Candidates from a set of 14 crystals of four elements are calculated in turn, with GFN1-xTB in tblite 0.8.0, until one has an estimated Vickers hardness within 0.07 GPa of 5.70 GPa.

Values of the volume per atom from earlier calculations are given below for all candidates.

```
candidate,structure,volume per atom (Å³)
AlGaIn2P4,Pm,23.878
AlGa4InAs6,P3m1,23.708
AlIn2AsP2,I-4m2,24.776
AlGa3As2P2,Pm,22.713
Ga10SbAsP8,Pm,23.235
Al2Ga2InP5,Cm,22.556
GaB3P2N2,Cm,10.724
Al3Ga5As4P4,Cm,22.462
Al3Ga2InP6,Cm,22.395
AlGa3SbAs3,Cm,24.566
Al5GaAs3P3,Pmm2,21.662
Al4Ga2AsP5,Cm,21.799
Al3BAsP3,Pmm2,19.001
Al6As3P2N,P31m,19.614
```

For crystals of four elements, earlier results indicate that the estimated Vickers hardness is mostly lower where the volume per atom is larger. This serves as a guide. Starting with AlIn2AsP2, the result is 3.44 GPa. Since the value is too low, the search moves to a smaller volume per atom. Al4Ga2AsP5, with 21.799 Å³, gives 5.53 GPa. By a linear estimate from the last two results, the target corresponds to a volume per atom near 21.557 Å³. Al5GaAs3P3, with 21.662 Å³, is the closest remaining candidate and gives 5.04 GPa. The rule of thumb fails for Al5GaAs3P3, whose result moved away from the target. The volume per atom is therefore only a partial guide, and the search continues. A value below the target calls for a smaller volume per atom. The choice is Al3BAsP3, whose volume per atom is 19.001 Å³, and its result is 5.66 GPa. This is the crystal sought. The search ends after four runs.